### Finding the biaxial strain in the (0001) plane that gives BiFeO3 (R3c) a chosen density

At which biaxial strain in the (0001) plane does the density of BiFeO3 (R3c) come to 8.20 g/cm³, within 0.02 g/cm³? This is answered with PBEsol in Quantum ESPRESSO 7.5. The calculations cover only the settings 0, +1.2, +2.4 and +3.6 %.

A first run is made at 0 %. The result is 8.58 g/cm³. The next run uses +1.2 % and gives 8.46 g/cm³. This choice follows from the last result, which was too high, and from the fact that stretching a crystal usually lowers its density. By a linear estimate from the last two runs, the target lies at about +3.8 %. The next run is at +3.6 %, the closest setting. It gives 8.21 g/cm³. That is within the tolerance, so no further run is needed.